**On the strain along [001] under uniaxial stress required for a given minimum direct gap of Ba3In2O6 (I4/mmm)**

To find the strain along [001] under uniaxial stress at which Ba3In2O6 (I4/mmm) has a minimum direct gap of 1.937 eV (within 0.005 eV), I ran a series of SCAN calculations in VASP. Structural relaxation was carried out separately, with PBEsol, prior to these calculations. It should be said that the calculations are restricted to -2.4, -1.2, 0, +1.2 and +2.4 %.

At 0 %, the calculation gives 1.885 eV. This falls short of the target. To find out which direction raises it, a second run at -2.4 % was made, giving 1.770 eV.

Drawing a straight line through the two most recent points puts the target near +1.1 %, so the next run is at +1.2 %, the closest setting available, and it yields 1.935 eV. That is close enough to the target of 1.937 eV, and the search concludes after three runs.

Below is a summary of every run mentioned above, listed in the order in which it was made.

```
strain (%)  minimum direct gap (eV)
0                             1.885
-2.4                          1.770
1.2                           1.935
```